## Determination of the strain along [0001] under uniaxial stress at which AlIn5Pt3 (P3m1) reaches a specified mean nearest-neighbour distance

The following runs, performed with MACE-MPA-0 in MACE 0.3.16, seek the strain along [0001] under uniaxial stress that brings the mean nearest-neighbour distance of AlIn5Pt3 (P3m1) to 2.721 Å, with a tolerance of 0.001 Å. Calculations are available only at the following settings: -1.5, -1, -0.5 and 0 %.

Starting at 0 %, the value obtained is 2.728 Å. So far the result is too high. It is known that stretching a crystal usually moves its atoms apart. The search therefore moves to −0.5 %, which yields 2.724 Å. Linear estimation from the two latest results suggests a setting of about −0.88 %. The nearest one available, −1 %, returns 2.721 Å. The result is within the tolerance, so no further run is needed. In total, three runs were made.